The question addressed is at which strain along [0001] under uniaxial stress the density of Ni4CuAgSn2 (R-3m) reaches 9.491 g/cm³, within 0.005 g/cm³. This is answered by PET-OMat-S calculations in UPET. Calculations can be carried out only at the following settings: 0, +0.75, +1.5 and +2.25 %.

A first run was made at +1.5 %, giving 9.459 g/cm³. With the value so far being too low, the search is moved towards +0.75 %, because stretching a crystal usually lowers its density. This run gives 9.492 g/cm³. As the target is reached within the tolerance, the search is stopped. Two runs were made in all. Interpolation between the runs places the exact value of 9.491 g/cm³ at about +0.773 %.